Among 10 crystals that contain manganese, which one has a formation energy of -0.420 eV/atom, within 0.060 eV/atom? PBEsol calculations in SIESTA 5.4.2 are run for one candidate at a time.

The table below gives the mean nearest-neighbour distance of every candidate. These values come from earlier calculations.

| candidate | structure | mean nearest-neighbour distance (Å) |
|---|---|---|
| MnAl6 | Cmcm | 2.49 |
| MnZnO2 | I4_1/amd | 2.13 |
| MnNiSb | I-4m2 | 2.53 |
| VMn3 | Cu3Au type | 2.50 |
| MnCdSe2 | R3m | 2.55 |
| MnFeNiPd | P4mm | 2.52 |
| Mn2CdSe2S | Imm2 | 2.46 |
| MnFe2BiO6 | R3 | 1.97 |
| LaMnCu2 | P4/mmm | 2.68 |
| MnRuSn4 | I422 | 2.78 |

Among crystals that contain manganese, those with a larger mean nearest-neighbour distance mostly have a higher formation energy. The search uses this.

Starting with MnRuSn4 gives a formation energy of -0.126 eV/atom. Above the target. A smaller mean nearest-neighbour distance is needed, so LaMnCu2 comes next, with 2.68 Å. Its result is 0.174 eV/atom. The result for LaMnCu2 moved away from the target, against the rule of thumb. So the mean nearest-neighbour distance is not all that counts. The search goes on. Since the result is above the target, I picked MnAl6, with a smaller mean nearest-neighbour distance of 2.49 Å, and got -0.173 eV/atom. The result is above the target. Mn2CdSe2S has a smaller mean nearest-neighbour distance (2.46 Å) and is tried next. It gives -0.387 eV/atom. This is the crystal searched for. The search ends.